The task: find the biaxial strain in the (0001) plane at which AgSbTeSe (P3m1) has a maximum zone-centre phonon frequency without LO shift of 134.5 cm⁻¹, within 0.4 cm⁻¹. We use MACE-MPA-0 in MACE 0.3.16 for each run. The calculations can be done at -2, -1, 0, +1 and +2 %. No other settings are available.

First run: at 0 %, we get 139.4 cm⁻¹. The result is too high. To see which way to go, we need a second run. At −1 % we get 141.4 cm⁻¹.

Using a straight line through the last two runs, we expect the target near +2.5 %. The closest setting is +2 %, and it gives 134.2 cm⁻¹. The search ends here, after three runs, since this result meets the target within the tolerance.